The aim of this search is to find the biaxial strain in the (001) plane at which the strain normal to the plane of VW3 (Cmmm) reaches -0.78 %, within 0.08 %. Each run is a PET-MAD-S 1.6 calculation in UPET 0.3.1. Runs are available only at the following settings: -1, -0.5, +0.5 and +1 %.

The search starts at +0.5 %, where the result is -0.38 %. The current result is too high. Since a crystal that is stretched in a plane usually gets thinner across it, the next setting is chosen on the side that corrects this, which is +1 %. It gives -0.77 %. With this result inside the tolerance, the workflow stops, having used two runs in total.